**Finding the pressure that gives MgScSe2I (I-4m2) the wanted density**

This search concerns MgScSe2I (I-4m2). We want the pressure at which its density is 4.10 g/cm³, within 0.02 g/cm³. All runs use r2SCAN in VASP 6.6.1. Only the settings 0, 1.5, 3, 4.5 and 6 GPa can be used for the runs.

The first run is at 0 GPa. It gives 3.96 g/cm³. With 1.5 GPa we get 4.10 g/cm³. We chose this setting because the last value was too low and pressure raises the density. The result is within the tolerance. The search is done.